Which biaxial strain in its plane puts the minimum direct gap of AlGa2In3Se6 (single layer) at 2.438 eV, within 0.040 eV? Calculations with HSE06@PBE in GPAW settle it. Geometries come from an earlier relaxation with PBEsol. Runs are only available at 0, +1.2, +2.4 and +4.8 %.

The first run, at 0 %, gives 2.575 eV. The value from the first run, at the edge of the available settings, is too high. That leaves one direction only, and +1.2 % gives 2.427 eV. This is within the tolerance, and the search is done.